Aim of these runs: find the biaxial strain in the (001) plane at which the band gap of YNbSiGeS8 (I-4m2) comes to 0.735 eV within 0.010 eV. Method: PBE, program: CP2K 2026.2. I did not relax the structures with the method used for these numbers. They were relaxed with LDA first. I can only run the calculations at -3, -2, -1 and 0 %.

Starting point: -2 %, giving 0.666 eV. Too low. With a single run I cannot tell the direction, so I make a second run at 0 %, which gives 0.519 eV. A straight line through the last two runs reaches the target at about -2.9 %. The nearest available setting is -3 %, which gives 0.739 eV. Close enough to 0.735 eV. I stop the search after three runs.